Question: which of 11 crystals of space group I-42d that contain selenium has a band gap of 2.35 eV, within 0.05 eV? The band gap is calculated with HSE06@PBE in GPAW, one candidate at a time. The atomic positions and cells were relaxed with PBE before this step. The table gives the mean atomic mass, known for all candidates.

| candidate | mean atomic mass (u) |
|---|---|
| AlAgSe2 | 73 |
| LiInSe2 | 70 |
| ZrSe2 | 83 |
| SiSe2 | 62 |
| KInSe2 | 78 |
| HfSe2 | 112 |
| ZnBeSe2 | 58 |
| LiGaSe2 | 59 |
| SnSe2 | 92 |
| ZnCdSe2 | 84 |
| GeSe2 | 77 |

For crystals of space group I-42d that contain selenium, a higher mean atomic mass mostly goes with a smaller band gap. We use this to pick the next candidate.

For SiSe2, the first candidate, the calculation gives 3.35 eV.

Since the result is too high, the next candidate has a higher mean atomic mass. This is SnSe2, with 92 u. Its result: 2.08 eV.

A straight line through the last two results puts the target at a mean atomic mass of about 86 u. Of the candidates left, ZnCdSe2 comes nearest, at 84 u. It gives 1.60 eV.

With ZnCdSe2 the result got worse, not better. So the mean atomic mass is not the whole story. The search continues. Since the result is too low, the next candidate has a lower mean atomic mass. This is LiInSe2, with 70 u. Its result: 2.33 eV.

The result is within the tolerance. The search ends with this crystal.